We look for a crystal with a minimum direct gap of 2.124 eV, give or take 0.200 eV, among 15 crystals of three elements. Each candidate is calculated in turn with LDA in GPAW. The crystal structures had been relaxed with PBEsol before these calculations. Below are the candidates together with their known mean atomic mass.

```
candidate  structure  mean atomic mass (u)
Cd2HgS3        I-4m2                  86.9
TaNbO5            Pm                  50.6
BiSI            Pnma                 122.6
ZnCO3           R-3c                  25.1
Zn2CdS3         P3m1                  56.6
ZrPb2O6        P-3m1                  66.8
ScAuO2      P6_3/mmc                  68.5
Rb2SeBr6       Fm-3m                  81.0
NbCuO3          C2/m                  40.9
GaBP2            R3m                  35.6
Ge3SnC4         P3m1                  48.1
Pb3SeS2         Immm                 127.4
CsReO4      I4_1/amd                  63.9
VInO4       I4_1/amd                  38.3
BC2N          P222_1                  12.2
```

In crystals of three elements, as earlier results show, the minimum direct gap mostly decreases as the mean atomic mass becomes higher. This served as our guide in the search. Our first candidate, Cd2HgS3, gives a minimum direct gap of 0.331 eV. The last result falls short, so we go to NbCuO3, where the mean atomic mass is lower (40.9 u). The calculation gives 1.171 eV. To bring the value up, we take BC2N, which has a lower mean atomic mass (12.2 u). This gives 2.064 eV. This crystal therefore meets the requirement, which completes the search after three runs.